## Search for a given mean nearest-neighbour distance among crystals that contain cadmium

This entry seeks, among 17 crystals that contain cadmium, one with a mean nearest-neighbour distance of 2.68 Å, within 0.03 Å. The mean nearest-neighbour distance is calculated for one candidate at a time with PET-OMat-S in UPET 0.3.1.

For every candidate the mean atomic mass is already available:

```
candidate       structure  mean atomic mass (u)
Mg2CdO3            P6_3mc                  34.8
CdSe2                Pa-3                  90.1
CdSnF6                R-3                  43.1
MgZnCdO3           Cmc2_1                  41.7
CdPb4SeS4              Cm                 114.8
MgZnCd2S4              Cm                  55.3
Cd6Te3SeS2             Cm                 100.0
CdSb2              Pna2_1                 118.6
ZnCd3S4             P-43m                  66.4
Zn3Cd3Te2Se2S2         Pm                  84.2
MgZn3CdSe5           Imm2                  72.8
CdHgS2               Pmm2                  94.3
ZnCd2Te3            I-4m2                 112.2
Cd3Hg3SeS5             Cm                  98.2
ZnCd2Hg3Te6          P3m1                 138.1
MnCrCd2Pt2            R3m                 120.3
Cr2CdS4            spinel                  49.2
```

Among crystals that contain cadmium, a higher mean atomic mass has mostly gone with a larger mean nearest-neighbour distance in earlier results, and the search uses this to choose.

The first candidate is Cr2CdS4, with a mean nearest-neighbour distance of 2.44 Å.

Since the result falls short of the target, Zn3Cd3Te2Se2S2 follows, its mean atomic mass being higher at 84.2 u. The result is 2.51 Å.

With the result too low, Cd3Hg3SeS5 is chosen for its higher mean atomic mass of 98.2 u. It returns 2.59 Å.

On a straight line through the previous two results, the target falls at a mean atomic mass of about 114.0 u. Next is CdPb4SeS4 (114.8 u), giving 2.87 Å.

Linear estimate: a mean atomic mass near 103.5 u. The closest remaining candidate is Cd6Te3SeS2, at 100.0 u, with a result of 2.67 Å.

That value meets the target of 2.68 Å, so this crystal is the one looked for.